## Setting the volume per atom of Y2Sc3In3N8 (Pmm2) through adjustment of the share of In replaced by Al

The question addressed here is which share of In replaced by Al gives Y2Sc3In3N8 (Pmm2) a volume per atom of 12.701 Å³, to within 0.100 Å³. Runs are carried out with PBE in the unnamed plane-wave code. Calculations can be run only at the following settings: 0, 33.3, 66.7 and 100 %.

Run one is made at 66.7 % and gives 11.880 Å³. The value is too low. With only one point there is no indication of direction, so a second run follows at 100 %, giving 11.353 Å³.

Fitting a straight line to the last two results puts the target at roughly 15 %. The closest setting that can be used is 0 %, and it gives 12.913 Å³. With the results at 0 % and 66.7 % on either side of the target, 33.3 % is chosen as a point in between, giving 12.380 Å³. Between the adjacent settings 0 % and 33.3 % the result crosses 12.701 Å³, but neither result is within tolerance, so no available setting qualifies. The closest is 0 % (12.913 Å³). Interpolating linearly between them gives an estimate of about 13 %.